Calculations with PBEsol in FLEUR are run on one candidate at a time to find which of 14 crystals that contain nitrogen has an effective electron mass of 0.112 mₑ, within 0.010 mₑ. The minimum direct gap of each candidate, from earlier calculations, is listed below.

```
candidate  structure  minimum direct gap (eV)
Li4HN         I4_1/a                     2.32
InAlN2           R3m                     0.83
CdGeN2          R-3m                     0.97
GaIn2N3         Immm                     0.41
AlGa2P2N        Imm2                     0.36
YGaN2          P-4m2                     1.74
YSc2GaN4      I4/mmm                     0.43
Sc3BiN4         C2/m                     1.30
GaN         wurtzite                     1.90
SrZnNF        P4/nmm                     1.37
AlB2N3         I-4m2                     3.44
Y2Sc2InN5       R-3m                     1.15
YScInN3         I4mm                     0.58
Sc4InN5         R-3m                     1.33
```

The choice is guided by earlier results for crystals that contain nitrogen: where the minimum direct gap is larger, the effective electron mass is mostly larger too.

A first calculation, for SrZnNF, gives 0.284 mₑ. As the value is above the target, AlGa2P2N is chosen next for its smaller minimum direct gap of 0.36 eV. It yields 0.110 mₑ. The search ends with this crystal, which meets the target after two runs.